# Screening crystals that contain strontium for one particular elastic constant C33

Here are 8 crystals that contain strontium. We want one whose elastic constant C33 comes to 141 GPa, within 2 GPa. Candidates are calculated one after another with optB88-vdW in SIESTA. Earlier calculations already give the mean nearest-neighbour distance of each candidate. The table below lists them.

| candidate | mean nearest-neighbour distance (Å) |
|---|---|
| Sr2NF (R-3m) | 2.6207 |
| SrCuO2 (P4/mmm) | 2.1449 |
| SrGe2 (I4/mmm) | 2.6143 |
| K2SrSb2O7 (I4/mmm) | 2.1698 |
| BaSrF4 (R-3m) | 2.5339 |
| SrC2 (I4/mmm) | 1.7826 |
| SrPbF4 (R-3m) | 2.5134 |
| SrSi2 (I4/mmm) | 2.5237 |

For crystals that contain strontium, the mean nearest-neighbour distance and the elastic constant C33 tend to move in opposite directions. Earlier results show that a larger mean nearest-neighbour distance mostly means a lower elastic constant C33. The search follows that hint.

We start with SrC2. The calculation gives 196 GPa. The result is too high. The next pick is K2SrSb2O7, with a larger mean nearest-neighbour distance of 2.1698 Å. It returns 142 GPa. It lies within the tolerance, so this is the crystal that was sought. The search took two runs.